Looking through crystals of three elements for the target minimum direct gap

This search covers 11 crystals of three elements. The aim is a minimum direct gap of 2.910 eV, within 0.070 eV, calculated with LDA (VWN) in FLEUR, one crystal after another. We take structures that were relaxed beforehand with HSE06, not with the method of these calculations.

Each candidate comes with a known mean atomic mass, as follows:

```
candidate,structure,mean atomic mass (u)
Cd2SnO4,Pbam,58
Bi2SeO2,I4/mmm,106
SrSnO3,Imma,51
Bi2SO2,Pnnm,96
Pb2SeS,P4/mmm,131
SrSnO3,cubic perovskite,51
Ba3Se2S,Immm,100
TaAgO3,cubic perovskite,67
ScInS2,R3m,56
SrSiAs2,I-42d,66
NaTaO3,cubic perovskite,50
```

Earlier results for crystals of three elements show that those with a higher mean atomic mass mostly have a smaller minimum direct gap. This guides the choice of candidates. We start with SrSiAs2 and get 1.042 eV. Since the value is too low, we try NaTaO3, which has a lower mean atomic mass (50 u). Result: 2.958 eV. This crystal fits 2.910 eV, so the search closes after two runs.